The aim is to find the biaxial strain in the (0001) plane that brings the minimum direct gap of Mo4Se7S (P3m1) to 1.056 eV, within 0.008 eV. We answer this with LDA in GPAW. All calculations use structures that we first relax with PBE+D3(BJ). The available settings are limited to -1.5, -1, -0.5 and 0 %.

At -1.5 %, the first calculation yields 1.173 eV. The result at the extreme setting exceeds the target, which leaves settings on a single side. Of these, -1 % is the next to run, and it returns 1.115 eV. From a straight line through the two most recent runs, the target lies at roughly -0.49 %. At -0.5 %, the closest available setting, we find 1.059 eV. This lies within the tolerance of the target, and the search ends here.